For Ag (P6_3/mmc), the shear strain between [1-100] and [0001] is sought at which the mean nearest-neighbour distance equals 2.85 Å to within 0.01 Å. Each run uses PET-MAD-S 1.6 in UPET 0.3.1. The available settings are limited to 0, +2.25, +4.5 and +6.75 %.

At +4.5 %, the first run yields 2.87 Å.

The result is too high. With only one point the direction is unknown, so the next run is at 0 %, giving 2.91 Å.

A straight line through the two latest runs meets the target at roughly +6.8 %. The next run is therefore at +6.75 %, the nearest available setting, giving 2.85 Å.

With this result inside the tolerance, the search is complete after three runs.